### Searching crystals that contain hafnium for a chosen band gap

Among 15 crystals that contain hafnium, we look for one whose band gap is 3.837 eV, give or take 0.200 eV, using LDA in GPAW 26.7.0 to calculate one candidate after another. Before these calculations, the crystal structures were relaxed with PBEsol.

The mean atomic mass of every candidate is already known and listed below.

```
candidate,mean atomic mass (u)
Hf2N2O (I4/mmm),80.20
Zr3HfTiN5 (Imm2),57.01
HfCu2HgS4 (I-42m),79.30
Ba2ZrHf2TiPb2O12 (Fmmm),68.86
HfTiPb2O6 (I4mm),73.68
HfSn3O8 (P2/m),55.22
ZrHfO4 (P-4m2),55.62
HfCoSb (half-Heusler),119.73
HfCoP (Pnma),89.47
HfTi2NiSi4 (Pm),55.66
HfTi2O6 (C2),41.14
HfSi2N4 (Pm),41.53
Ba2ZrHfO6 (P4/mmm),64.04
Zr2HfO6 (P-3m1),50.77
ZrHfSnPbO6 (Imm2),69.16
```

Among crystals that contain hafnium, a higher mean atomic mass has mostly gone with a smaller band gap in earlier results, and the search uses this to pick candidates. First up is HfCoSb, which gives 0.000 eV. The value is below the target, so the next choice is Ba2ZrHfO6, with a lower mean atomic mass of 64.04 u, and it gives 3.206 eV. A linear estimate from the last two results points to a mean atomic mass near 53.08 u. The closest remaining candidate is HfSn3O8, with 55.22 u, and its result is 1.533 eV. Contrary to the rule of thumb, HfSn3O8 lands further from the target, a sign that mean atomic mass alone does not decide the outcome. We go on. Since the result is too low, the search turns to HfTi2O6, whose mean atomic mass is lower at 41.14 u. Its result is 3.773 eV. The value lies within the tolerance, which makes this crystal the answer to the search.